At what biaxial strain in the (100) plane does the volume per atom of TiNb2N3 (Immm) come to 10.71 Å³? A result within 0.04 Å³ is accepted, and each run is made with r2SCAN in the unnamed plane-wave code. Calculations can be carried out at the following settings only: -3, -1.5, 0, +1.5 and +3 %.

First, the calculation is carried out at 0 %. The result is 10.32 Å³.
The next setting is fixed by the observation that stretching a crystal usually gives it more volume. As the present value is too low, the run is made at +1.5 %. It gives 10.51 Å³.
A straight-line estimate from the last two runs gives approximately +3.1 %. The nearest possible setting, +3 %, is taken, and a value of 10.70 Å³ results.
The target of 10.71 Å³ is thus met at +3 %, where 10.70 Å³ is obtained. In all, three runs were needed.